**Dependence of the lattice parameter c of Cu2HgSiS4 (I-42m) on share of S replaced by Se**

For Cu2HgSiS4 (I-42m), the share of S replaced by Se was sought at which the lattice parameter c equals 10.60 Å to within 0.03 Å, using the unnamed code with r2SCAN. Runs can be carried out at 0, 25, 50, 75 and 100 % and at no other settings.

The search was started at 100 %, where a value of 10.88 Å was obtained. The first run was made at the extreme end of the available settings, and its result was too high. Only settings on one side therefore remain, and 50 % was taken next. It gave 10.58 Å.

The target is thus reached at 50 %, with 10.58 Å, after two runs. Interpolation between the runs indicates that exactly 10.60 Å would be reached at about 53.3 %.